The task is to find the strain along [0001] under uniaxial stress at which Li2Ta3MnO8 (R3m) has a density of 7.26 g/cm³. A deviation of 0.01 g/cm³ is allowed. Each run is a calculation with SevenNet-l3i5, done in SevenNet 0.13.0. A calculation is possible at 0, +1, +2 and +3 %, but at no other setting.

At 0 %, the first calculation gives 7.38 g/cm³.

The value so far is too high. We know that stretching a crystal usually lowers its density. So the next setting is +1 %, on the side this points to. It gives 7.34 g/cm³.

The last two runs define a straight line. On it, the target lies at roughly +3.0 %. The closest setting we can use is +3 %, which gives 7.26 g/cm³.

This meets the target of 7.26 g/cm³ within the tolerance. The search took three runs.